**Looking through films that contain germanium for a target work function**

Here is how I searched the 10 films that contain germanium for one with a work function of 4.360 eV, to within 0.030 eV. Each work function was calculated separately with PBEsol in Quantum ESPRESSO. The following table gives the mean nearest-neighbour distance of all the candidates, as found in earlier calculations.

| candidate | crystal structure | film | mean nearest-neighbour distance (Å) |
|---|---|---|---|
| TiGe2(100) | Fddd | 3.8 Å | 2.52 |
| HfPtGe(110) | half-Heusler | 8.6 Å | 2.58 |
| Pd2SiGe(010) | P2_1/m | 3.5 Å | 2.39 |
| CoNiSiGe(010) | Pmc2_1 | 11.6 Å | 2.26 |
| Ta3Si4Ge2(001) | C222 | 6.6 Å | 2.60 |
| SrZnCuGe2(100) | I-4m2 | 4.2 Å | 2.58 |
| La5Al3Ge5Sn2(110) | – | 8 Å, Sn at the surface | 2.70 |
| LaNi2SiGe(110) | I4mm | 8.2 Å | 2.41 |
| TiSiGe(110) | F222 | 4.2 Å | 2.50 |
| YCo2Ge2(100) | I4/mmm | 3.9 Å | 2.39 |

For films that contain germanium, earlier results show the mean nearest-neighbour distance and work function mostly move in opposite directions: where the mean nearest-neighbour distance is larger, the work function is mostly smaller. That guided the choice.

1. To begin with I took TiSiGe(110), which gave 3.831 eV.
2. That is too low, so next I took a crystal with a smaller mean nearest-neighbour distance: CoNiSiGe(010), whose mean nearest-neighbour distance is 2.26 Å. It gave 4.374 eV.

That makes this crystal the one being looked for, and the search stops here.